I search for the volume per atom that gives Ca (bcc) a pressure of -0.1 GPa, within 0.2 GPa. The runs use RPBE in the unnamed code. Keep in mind that the setup allows 39.127, 40.905, 42.685, 44.462, 46.241 and 48.019 Å³ and nothing else.

Starting at 39.127 Å³, I get a value of 2.5 GPa.

So far the value comes out too high. I choose 44.462 Å³ next because a smaller volume means a higher pressure, and it gives 0.0 GPa. It falls within the tolerance, which ends the search after two runs.